Goal: a Young's modulus of 226.0 GPa, within 5.0 GPa, among 13 crystals of space group Pmmm that contain oxygen. One candidate per run, calculated with rigid-ion Morse in LAMMPS. The volume per atom of every candidate is known from earlier calculations and is listed below.

```
candidate	volume per atom (Å³)
ZrGeO4	11.248
Ti2GeSnO8	10.561
SiGeSn6O16	11.181
TiSnO4	11.234
BaSrZrSnO6	14.169
BaSrZrTiO6	13.489
TiGeO4	9.923
Ti2SiSnO8	10.317
ZrSiGe2O8	10.073
SiGeO4	8.882
GeSnO4	10.689
ZrSiGeSnO8	10.676
BaSrTiSnO6	13.084
```

Within crystals of space group Pmmm that contain oxygen, candidates with a larger volume per atom have mostly shown a lower Young's modulus in earlier results, which directs the selection.

Run 1: Ti2SiSnO8, giving 287.8 GPa. Too high. A candidate with a larger volume per atom is next, BaSrTiSnO6 (13.084 Å³), which gives 229.2 GPa. This is the crystal being looked for. The search ends after two runs.